We have 10 crystals of four elements and want one whose band gap is 3.253 eV, plus or minus 0.100 eV. One candidate at a time, we calculate it with HSE06 in VASP. Before these calculations, the crystal structures had already been relaxed with PBEsol. Here's the mean atomic mass of each candidate, known before we start.

```
candidate     structure  mean atomic mass (u)
ZnAg2SnS4          Aem2                    66
AlInSbN             R3m                    69
AlGaSbN            P3m1                    58
TaNbCr2O8          Imm2                    42
BaSn2PbO6        P4/mmm                    68
MgHg2Te2Se         Imm2                   127
Na2TaNbO6        P4/mmm                    42
Cs2Pb2Br3Cl3      P-4m2                   103
LiLu4AlS8         F-43m                    71
V2AuSbO7             C2                    48
```

Among crystals of four elements, a higher mean atomic mass has mostly gone with a smaller band gap in earlier results, so we can use the mean atomic mass as a guide. Let's begin with AlInSbN. Its band gap is 0.000 eV. Too low. We go to a lower mean atomic mass and take TaNbCr2O8, whose mean atomic mass is 42 u. That gives 3.301 eV. That meets the target of 3.253 eV within the tolerance, so this crystal is the answer. The search took two runs.